Candidate by candidate, PBEsol calculations in the unnamed code test 13 films with (10-10) faces for an electron affinity within 0.1 eV of 3.4 eV.

The following table collects the band gap of each candidate, as known from earlier calculations.

| candidate | crystal structure | film | band gap (eV) |
|---|---|---|---|
| Ga2InP3(10-10) | P6_3mc | 10.2 Å | 1.0 |
| SiSn(10-10) | wurtzite | 3.7 Å, H-capped | 1.4 |
| InN(10-10) | wurtzite | 9.2 Å | 0.3 |
| In6PN5(10-10) | P31m | 10.9 Å | 0.4 |
| SiGe(10-10) | R-3m | 5.7 Å, H-capped | 1.5 |
| Li2HCl(10-10) | R-3m | 6.7 Å | 3.0 |
| MgCd5SeS5(10-10) | P31m | 18.6 Å | 1.6 |
| Ge3Sn(10-10) | P-3m1 | 3.6 Å, H-capped | 1.1 |
| ThNa2F6(10-10) | P-62m | 20.7 Å | 6.5 |
| Al2Ga2In2Sb3As3(10-10) | – | 7 Å, Sb at the surface | 0.2 |
| ZnHgS2(10-10) | P6_3mc | 10.2 Å | 0.7 |
| GaIn5N6(10-10) | P31m | 5.2 Å | 0.3 |
| Ge(10-10) | P6_3/mmc | 13.8 Å, H-capped | 0.4 |

Among films with (10-10) faces, a larger band gap mostly goes with a smaller electron affinity, according to earlier results. The search uses this to pick its next candidate. ThNa2F6(10-10) goes first, with an electron affinity of 1.3 eV. The result falls short. The next candidate, Li2HCl(10-10), has a smaller band gap of 3.0 eV and yields 1.8 eV. Since the value lies below the target, we choose In6PN5(10-10) for its smaller band gap, 0.4 eV. Its result is 4.6 eV. A straight line through the last two results puts the target at a band gap of about 1.5 eV. Of the remaining candidates, SiGe(10-10) comes nearest with 1.5 eV, and it gives 3.3 eV. With that, the search finds its crystal and ends.